## Finding the share of Rb replaced by Cs that gives RbH (rock salt) the wanted refractive index

We want the share of Rb replaced by Cs at which RbH (rock salt) has a refractive index of 1.748, within 0.005. The calculations for this are done with PBEsol in VASP. We can only run the calculations at the following settings: 0, 25, 50, 75 and 100 %. Values in between are not available.

At 75 %, the first calculation gives 1.792. This value is above the target. With only one run, we cannot yet tell which direction helps, so we try 100 % next and get 1.815. Following a straight line through the last two runs, the target should be at about 27 %. So we try 25 %, the nearest available setting, and get 1.745. That is close enough to the target of 1.748, so the search stops here after three runs.